At what biaxial strain in the (11-20) plane does the volume per atom of InSb (wurtzite) reach 38.025 Å³, to within 0.080 Å³? Calculations with PBE in Quantum ESPRESSO answer the question. The choice is limited, as the calculations can be carried out only at 0, +1, +2 and +3 %.

The opening run is made at 0 % and returns 36.543 Å³. Because stretching a crystal usually gives it more volume, a value that is too low points towards +2 %. Running that setting yields 37.535 Å³. Drawing a straight line through the two most recent results puts the target near +3.0 %. We run at +3 %, the closest setting on offer, and get 38.072 Å³. Close enough to the target of 38.025 Å³, that result ends the search.